**Screening crystals that contain tungsten by Young's modulus**

The goal is a crystal with a Young's modulus of 421.99 GPa, within 10.00 GPa. The candidates are 13 crystals that contain tungsten. We compute them one after another with PBEsol in the unnamed code.

The table gives the volume per atom of the candidates, taken from earlier calculations.

| candidate | volume per atom (Å³) |
|---|---|
| NbWC (P3m1) | 13.00 |
| TaNbW2 (Cmm2) | 16.51 |
| Ti3Al2W3 (R32) | 15.47 |
| W4Si7Ge (Imm2) | 13.55 |
| Ta2VWC2 (P3m1) | 12.56 |
| RhW (P4/mmm) | 14.44 |
| Cu4W (I4/m) | 12.26 |
| TaW2Mo (P4/mmm) | 16.00 |
| NbW2CN2 (P3m1) | 10.36 |
| VWC (Pmn2_1) | 11.43 |
| Ta2WC3 (Cmcm) | 10.70 |
| Nb3Al2W3 (R32) | 16.04 |
| W4SiGe7 (Imm2) | 14.72 |

Earlier results for crystals that contain tungsten show that a larger volume per atom mostly goes with a lower Young's modulus. This trend guides the choice of candidates.

The search begins with Ta2VWC2. Its Young's modulus is 359.67 GPa.

The result undershoots. A smaller volume per atom should help, so we take VWC (11.43 Å³). It returns 424.15 GPa.

This lies within the tolerance, so this crystal is the one looked for.